What we set out to find was the strain along [1-100] under uniaxial stress that brought the minimum direct gap of Ga3InSe3S (P3m1) to 0.28 eV within 0.02 eV, using PBE+D3(BJ) calculations in the unnamed code. Only the settings 0, +1.5, +3 and +4.5 % are admissible for the calculations.

The first run, at 0 %, gave 0.55 eV. That first run, at the outermost setting, gave a value that was too high. Nothing lay past it, so we went the other way to +3 %, and the result was 0.34 eV. From the last two runs, a linear estimate gave about +3.9 %. We could not run exactly there, so we took +4.5 % and got 0.24 eV. So the search ended without a setting that hit 0.28 eV. The results for +3 % and +4.5 % sat on either side of it, and no setting lay between those two. Neither was within the tolerance. The nearer was +4.5 %, giving 0.24 eV. By linear interpolation the target would have been reached at about +3.9 %.